A search among crystals of space group P3m1 that contain nitrogen for a given band gap

Which of 13 crystals of space group P3m1 that contain nitrogen has a band gap of 0.72 eV, within 0.10 eV? The band gap is calculated for one candidate at a time, with WC in FLEUR. All structures come from an earlier relaxation with PBEsol.

The mean atomic mass is known for all candidates. It is listed below.

```
candidate,mean atomic mass (u)
WMoN2,76.95
ScAl2N3,23.49
YScGaN3,40.93
In2SbN,91.35
HfNbCrN3,60.90
InB2N3,29.74
ScGaN2,35.67
Al2GaN3,27.62
HfTiCN,63.09
ScInN2,46.95
Al5GaN6,24.06
ScIn2N3,52.77
ScGa2N3,37.74
```

Earlier results for crystals of space group P3m1 that contain nitrogen show a trend. Those with a higher mean atomic mass mostly have a smaller band gap. We use this to guide the choice.

We start with ScInN2, which gives 1.43 eV.

Since the value is too high, we move to a higher mean atomic mass. The candidate is HfNbCrN3 (60.90 u), which gives 0.00 eV.

A linear estimate from the last two results gives a mean atomic mass of about 53.88 u. The closest remaining candidate is ScIn2N3, at 52.77 u. It gives 0.68 eV.

This is the crystal we were looking for. No more candidates are needed.